### Finding a crystal with a target volume per atom among crystals of three elements

To find which of 11 crystals of three elements has a volume per atom of 11.65 Å³, within 0.80 Å³, we run PBE calculations in VASP on one candidate at a time.

For guidance we use the mean atomic mass, which is known for all candidates:

```
candidate         mean atomic mass (u)
Al4Co3Ru (Im-3m)                  48.2
NaCrO2 (R-3m)                     26.7
Na3AlO3 (Pm-3m)                   20.6
MgCd2Te3 (R-3m)                  105.3
GaPt2F (P6/mmm)                  119.7
Al3BAs4 (Pmm2)                    48.9
LuAl3N4 (P-43m)                   39.0
YTiTe3 (P6/mmm)                  103.9
HfSi2O6 (C2)                      36.7
GeB4P (P6/mmm)                    24.5
InBS3 (P4/mmm)                    44.4
```

Among crystals of three elements, a higher mean atomic mass mostly goes with a larger volume per atom, according to earlier results. This helps us choose. The first candidate is InBS3, with a volume per atom of 25.46 Å³. To come down, we choose Na3AlO3, whose mean atomic mass is lower, at 20.6 u. Its result is 11.68 Å³. That is close enough to the target of 11.65 Å³, so this crystal is the answer.